### Finding the biaxial strain in the (001) plane that gives Al2GaAs2P (I-4m2) a chosen maximum zone-centre phonon frequency without LO shift

For Al2GaAs2P (I-4m2), the maximum zone-centre phonon frequency without LO shift depends on the biaxial strain in the (001) plane. We look for the setting that gives 415 cm⁻¹, within 1 cm⁻¹, using r2SCAN in VASP. The available settings are limited to 0, +1, +2 and +3 %. Other settings cannot be computed.

The first run, at 0 %, gives 423 cm⁻¹. The first setting tried was the outermost one available. The value it produced was too high. Only one direction is left open. The next run uses +1 % and returns 415 cm⁻¹. That is close enough to 415 cm⁻¹, and we can stop here.